Search for the biaxial strain in the (11-20) plane that gives InN (wurtzite) the wanted volume per atom

Calculations with PBEsol (VASP 6.6.1) were used to establish which biaxial strain in the (11-20) plane brings the volume per atom of InN (wurtzite) to 15.37 Å³, with a tolerance of 0.02 Å³. At -2.25, -1.5, -0.75 and 0 %, and at no other setting, runs could be performed.

A value of 15.50 Å³ is obtained in the first run, at 0 %. The value obtained so far is too high. Since stretching a crystal usually gives it more volume, the next run uses -0.75 %, which gives 15.37 Å³. That is close enough to 15.37 Å³, and the search concludes after two runs.